The goal is to find which of 9 crystals of three elements has an effective hole mass of 1.109 mₑ, within 0.030 mₑ. The effective hole mass is calculated with LAK in VASP 6.6.1, one candidate at a time. The structures used here come from an earlier relaxation with LDA. The table below lists the minimum direct gap of each candidate. These values come from earlier calculations.

```
candidate  structure  minimum direct gap (eV)
Lu2CdS4       spinel                    1.854
Si5GeN8           Pm                    5.300
Ga4InAs5         R3m                    1.062
Li7TaO6           R3                    5.516
Zn5HgS6         P3m1                    1.899
Li7TaSe6          R3                    1.240
In2CdS4       spinel                    2.718
Li7TaS6           R3                    1.854
K4BrCl3         Pmmm                    5.800
```

Among crystals of three elements, a larger minimum direct gap mostly goes with a larger effective hole mass. This is known from earlier results. It helps us choose the next candidate. For the first run, I chose Zn5HgS6. Its calculated effective hole mass is 0.668 mₑ. The value lies below the target. A crystal with a larger minimum direct gap is therefore next. This is Si5GeN8, at 5.300 eV. The result is 1.103 mₑ. The result lies within the tolerance. This crystal is the answer, found after two runs.